Finding a suitable basal-plane lattice thermal conductivity at 300 K among crystals with the wurtzite structure

The aim is to find, among 8 crystals with the wurtzite structure, a crystal whose basal-plane lattice thermal conductivity at 300 K is 531 W/(m K) to within 20 W/(m K). Candidates were calculated one after another using PET-MAD-S 1.6+D3(BJ) in UPET. The table below lists the mean atomic mass of each candidate, which is already known.

\begin{tabular}{lr}
\hline
candidate & mean atomic mass (u) \\
\hline
CdS & 72.23 \\
SiSn & 73.40 \\
BP & 20.89 \\
InP & 72.90 \\
SiC & 20.05 \\
GaP & 50.35 \\
ZnTe & 96.49 \\
AlP & 28.98 \\
\hline
\end{tabular}

In earlier results for crystals with the wurtzite structure, crystals with a higher mean atomic mass have mostly shown a lower basal-plane lattice thermal conductivity at 300 K. This observation is used to choose among the candidates. A first calculation on ZnTe yields 27 W/(m K). To raise the result, a candidate with a lower mean atomic mass is needed. AlP, at 28.98 u, gives 122 W/(m K). The next candidate is SiC, selected for its lower mean atomic mass of 20.05 u, since the previous value was too low. Its result is 531 W/(m K). This is the crystal that was looked for, and the search concludes after three runs.